## Searching crystals of space group P3m1 for a target minimum direct gap

One at a time, candidates from 9 crystals of space group P3m1 are calculated with revPBE in FLEUR until one shows a minimum direct gap of 1.323 eV, within 0.030 eV. Before these calculations, the structures were relaxed with PBEsol.

For all candidates, the mean atomic mass is known beforehand. It is listed below.

| candidate | mean atomic mass (u) |
|---|---|
| Y3Sc2GaN6 | 43 |
| Y2Sc3GaN6 | 39 |
| SrAlSiH | 36 |
| SrGaGeH | 58 |
| AlInB2N4 | 27 |
| SrGaSiH | 47 |
| MgZnO2 | 30 |
| Y3Sc2InN6 | 46 |
| SrGaSnH | 69 |

The choice of candidates rests on earlier results for crystals of space group P3m1: in these, a higher mean atomic mass usually comes with a smaller minimum direct gap.

First, Y3Sc2GaN6 is calculated. Its minimum direct gap comes out as 0.951 eV. To raise the value, a crystal with a lower mean atomic mass is needed. MgZnO2, with 30 u, gives 1.900 eV. A straight line through the last two results suggests a mean atomic mass near 38 u. Y2Sc3GaN6, at 39 u, is the nearest remaining candidate and yields 1.119 eV. The last two results, joined by a straight line, point to a mean atomic mass of about 37 u. The next candidate is SrAlSiH, whose mean atomic mass of 36 u comes closest, and it gives 1.344 eV. The result agrees with 1.323 eV within the tolerance, which identifies this crystal as the one sought.